Which of the crystals of space group Amm2 that contain oxygen has the mean nearest-neighbour distance we need

My goal was to find, among 10 crystals of space group Amm2 that contain oxygen, one whose mean nearest-neighbour distance comes to 2.130 Å within 0.010 Å. I ran SevenNet-0 calculations in SevenNet for one candidate at a time.

These are the candidates, each with its known mean atomic mass:

| candidate | mean atomic mass (u) |
|---|---|
| TiSnPb2O6 | 67.70 |
| LaTaPb2O6 | 83.03 |
| Sr2ScTaO6 | 49.71 |
| Li8TiGeO8 | 16.89 |
| Zr2TiSn3O9 | 48.70 |
| ZrTiAl4O10 | 25.44 |
| Zr2TiPb3O9 | 66.39 |
| Zr2TiGe3O9 | 39.48 |
| BaSrHf2O6 | 67.79 |
| Ba2ZrTiO6 | 50.97 |

I chose with one rule in mind: for crystals of space group Amm2 that contain oxygen, earlier results show the mean atomic mass and the mean nearest-neighbour distance mostly rise together, so a higher mean atomic mass points to a larger mean nearest-neighbour distance. The first candidate was BaSrHf2O6. Its mean nearest-neighbour distance is 2.248 Å. The result exceeded the target, and a candidate with a lower mean atomic mass was chosen, Zr2TiSn3O9 at 48.70 u. This gave 2.018 Å. A linear estimate from the two latest results gives a mean atomic mass near 58.00 u. I picked Ba2ZrTiO6, whose mean atomic mass of 50.97 u is closest, and found 2.144 Å. Too high. Next I took Sr2ScTaO6, whose mean atomic mass is lower (49.71 u), and got 2.130 Å. So this one fits, and I did not need to look further.